The question is which share of Al replaced by B gives Al6P5N (P31m) an estimated Vickers hardness of 20 GPa, to within 1 GPa. I answered it with PET-MAD-S 1.6 calculations in UPET. Runs are only available at 0, 33.3, 66.7, 83.3 and 100 %.

I started at 66.7 % and got 17 GPa. Too low, but one run can't show which way to move. A second run at 33.3 %: 11 GPa.

Drawing a straight line through the last two results gives about 83 %. At 83.3 %, the closest setting, the result is 20 GPa. That meets the target of 20 GPa within the tolerance, so no further runs are needed.

For reference, here are all the runs in the order they were made.

\begin{tabular}{lr}
\hline
share replaced (\%) & estimated Vickers hardness (GPa) \\
\hline
66.7 & 17 \\
33.3 & 11 \\
83.3 & 20 \\
\hline
\end{tabular}